The question was at which biaxial strain in the (001) plane the density of RbZn4As3 (P4/mmm) reached 5.425 g/cm³, within 0.004 g/cm³. We answered it with PBEsol calculations in GPAW. We could run the calculations at -0.5, 0, +0.5 and +1 % and at no other settings.

First we tried 0 %. That gave 5.452 g/cm³. Stretching a crystal usually lowers its density. The value so far was too high, so this fixed the side to search. We ran +0.5 % and obtained 5.423 g/cm³. This was within the tolerance. The search stopped. The runs, interpolated, put exactly 5.425 g/cm³ at about +0.466 %.